### Finding the biaxial strain in the (100) plane that gives GeS (Pnma) the wanted density

The task here is to find the biaxial strain in the (100) plane at which GeS (Pnma) has a density of 4.098 g/cm³, allowing 0.009 g/cm³ either way. The calculations use rev-vdW-DF2 in Quantum ESPRESSO 7.5. The settings at which I am able to carry out runs are 0, +1, +2 and +3 %.

A run at 0 % comes first, and it yields 4.155 g/cm³. My result is too high at this point. Since stretching a crystal usually lowers its density, the next setting should be +2 %. It gives 4.032 g/cm³. If I draw a straight line through the last two results, it meets the target near +0.9 %. I run the closest available setting, +1 %, and obtain 4.094 g/cm³. This result lies within the tolerance of the target value, so no further run is needed.